The aim is to find the biaxial strain in the (001) plane that gives ZrCuSi2 (P4/nmm) a mean nearest-neighbour distance of 2.501 Å, to within 0.002 Å. Runs with PBEsol in VASP settle the question. Runs are available only at the following settings: -3, -2, -1 and 0 %.

A first run at 0 % yields 2.529 Å.

At this point the value is too high. We know that stretching a crystal usually moves its atoms apart. Following that, the next choice is -2 %, and the result is 2.501 Å. This is close enough to 2.501 Å, so no further runs are needed.